Locating a crystal with a chosen substitution energy among selenium-doped crystals that contain phosphorus

Aim of this experiment: find, among 8 selenium-doped crystals that contain phosphorus, one with a substitution energy of 0.9 eV (tolerance 0.1 eV). Method: LDA in CP2K, one candidate after the other. For each candidate, the distance to the site's neighbours is known from previous calculations, as listed here.

```
candidate,crystal structure,defect,mean distance to neighbours (Å)
P,Cmce,"Se-doped, cell of 24 atoms",2.42
In2PTe,R-3m,"Se-doped, cell of 28 atoms",2.88
Na4HgP2,R-3m,"Se-doped, cell of 28 atoms",2.52
CdSiP2,I-42d,"Se-doped, cell of 32 atoms",2.48
VInP2I2,P-6m2,"Se-doped, cell of 24 atoms",2.66
GaP,zinc blende,"Se-doped, cell of 32 atoms",2.50
In3AsPN,P3m1,"Se-doped, cell of 24 atoms",2.65
SiPCl,Cc,"Se-doped, cell of 30 atoms",2.27
```

To guide the choice, we rely on a trend seen in earlier results for selenium-doped crystals that contain phosphorus: where the distance to the site's neighbours is larger, the substitution energy is mostly lower.

For Se-doped In3AsPN, the first candidate, the substitution energy is -0.5 eV. We are below the target and go to a smaller distance to the site's neighbours: the calculation for Se-doped P, with a distance to the site's neighbours of 2.42 Å, yields 0.9 eV. The calculation for Se-doped P gives 0.9 eV, which meets the target of 0.9 eV. In total, two runs were needed.